Our goal here is a density of 1.65 g/cm³ for Na (bcc), within 0.03 g/cm³. We vary the pressure and calculate each setting with WC in SIESTA 5.4.2. The runs are limited to 0, 2, 4 and 8 GPa, and nothing in between.

Our first try is at 4 GPa, and it comes out at 1.40 g/cm³. Right now we are too low. Here the physics helps: pressure raises the density. That points us to 8 GPa, which gives 1.63 g/cm³. Close enough: the result sits within the tolerance, so the search ends here.